Among 8 crystals of space group R3m that contain chlorine, I searched for one whose formation energy equals -0.307 eV/atom to within 0.020 eV/atom, using vdW-DF-cx calculations in SIESTA 5.4.2, one candidate at a time. The mean nearest-neighbour distance of each candidate is known from earlier calculations and is listed below.

```json
[
  {"candidate": "KAlNCl", "mean nearest-neighbour distance (Å)": 2.1757},
  {"candidate": "PdBrCl", "mean nearest-neighbour distance (Å)": 2.5605},
  {"candidate": "AlAuPCl", "mean nearest-neighbour distance (Å)": 2.5252},
  {"candidate": "AlAgPCl", "mean nearest-neighbour distance (Å)": 2.5603},
  {"candidate": "AlCuNCl", "mean nearest-neighbour distance (Å)": 2.0313},
  {"candidate": "AlInPCl", "mean nearest-neighbour distance (Å)": 2.6019},
  {"candidate": "AlAuNCl", "mean nearest-neighbour distance (Å)": 2.1068},
  {"candidate": "AlAgNCl", "mean nearest-neighbour distance (Å)": 2.0861}
]
```

Earlier results for crystals of space group R3m that contain chlorine show that those with a larger mean nearest-neighbour distance mostly have a lower formation energy. I used this to guide the choice of the next candidate.

The formation energy of AlAuNCl, the first candidate, is 0.079 eV/atom. Because this is too high, I picked AlAuPCl next, with a larger mean nearest-neighbour distance (2.5252 Å). The calculation yields -0.321 eV/atom. This crystal is therefore the one I was looking for.